### Searching crystals that contain hafnium for a wanted band gap

The task is to pick, from 11 crystals that contain hafnium, one with a band gap of 2.069 eV, allowing 0.200 eV either way. The band gap of each candidate is calculated with PBE in VASP 6.6.1, one at a time. Before these calculations, the structures had been relaxed with another method, PBEsol.

For each candidate we already know the mean atomic mass, as the following table shows.

| candidate | structure | mean atomic mass (u) |
|---|---|---|
| HfVRe | Imma | 138.5 |
| HfSnO4 | P2_1/c | 60.2 |
| HfO2 | P4_2/nmc | 70.2 |
| Hf2TiTaSi8 | Pm | 67.5 |
| HfSiCO6 | P1 | 35.0 |
| ZrHfO4 | P4/mmm | 55.6 |
| ZrHfSn2O6 | R3m | 60.3 |
| Hf2GeSnO8 | Immm | 56.4 |
| Hf3Ge2 | P4/mbm | 136.1 |
| Hf2VC3 | Immm | 74.0 |
| ZrHf2SiO8 | Pmm2 | 50.4 |

A useful guide here comes from earlier results for crystals that contain hafnium. In these, a higher mean atomic mass is mostly found together with a smaller band gap, and we chose candidates accordingly. We begin the search with Hf2VC3 and obtain a band gap of 0.000 eV. That lies below the target, so we move to HfSiCO6, which has a lower mean atomic mass of 35.0 u. The calculation gives 4.774 eV. If the result changes linearly with the mean atomic mass through the last two points, the target lies at about 57.1 u. We therefore take Hf2GeSnO8, whose mean atomic mass of 56.4 u is the closest left, and get 2.043 eV. This crystal fulfils the target of 2.069 eV. It is the one we were looking for, found after three runs.